Calculations with PET-OMAD-S in UPET are used to find which of 10 crystals of space group Pm-3m has an elastic constant C11 of 196.7 GPa, within 20.0 GPa. They are made for one candidate at a time.

The table below lists the mean nearest-neighbour distance of each candidate, as known from earlier calculations.

| candidate | mean nearest-neighbour distance (Å) |
|---|---|
| Sc3AlO | 2.3489 |
| Ti3InC | 2.2735 |
| Sc3TiN4 | 2.1947 |
| Sr3BiN | 2.7990 |
| Sc3AlPb | 2.7386 |
| Y3TlC | 2.6315 |
| Ca3SiS | 2.8049 |
| HfTa3CN3 | 2.2080 |
| HfTa3C4 | 2.2375 |
| Sc3GaN4 | 2.2102 |

Earlier results for crystals of space group Pm-3m show that those with a larger mean nearest-neighbour distance mostly have a lower elastic constant C11. This guides the choice of the next candidate.

1. The search starts with HfTa3CN3. Its elastic constant C11 is 667.1 GPa.
2. Too high. Following the rule of thumb, we choose Sr3BiN, whose mean nearest-neighbour distance of 2.7990 Å is larger, and find 108.0 GPa.
3. A straight line through the last two points meets the target at a mean nearest-neighbour distance of about 2.7052 Å. The nearest candidate left, Sc3AlPb with 2.7386 Å, gives 149.3 GPa.
4. Joining the last two results by a straight line, we expect the target at a mean nearest-neighbour distance of about 2.6693 Å. Among those left, Y3TlC (2.6315 Å) is nearest and gives 169.4 GPa.
5. This is too low, so the next candidate should have a smaller mean nearest-neighbour distance: Sc3AlO, with a mean nearest-neighbour distance of 2.3489 Å. It gives 183.4 GPa.

Its result lies within the tolerance of the target, so this is the crystal sought, found after five runs.